# MgZn3O4 (Pm): finding the share of Zn replaced by Cd that gives a wanted mean nearest-neighbour distance

The question is which share of Zn replaced by Cd gives MgZn3O4 (Pm) a mean nearest-neighbour distance of 2.02 Å, within 0.01 Å. It was answered by calculations with r2SCAN in VASP. Bear in mind that we can only look at 0, 33.3, 66.7 and 100 %, since those are the settings for which runs can be done here.

Starting from 0 %, the first result is 1.97 Å.

The first run sat at one end of the available settings and its value came out too low. That leaves only the settings on one side, so the next run uses 33.3 %, which gives 1.99 Å.

Still short of the target, though in the right direction. A run further along, at 66.7 %, yields 2.03 Å.

That meets the target within the tolerance, which ends the search after three runs.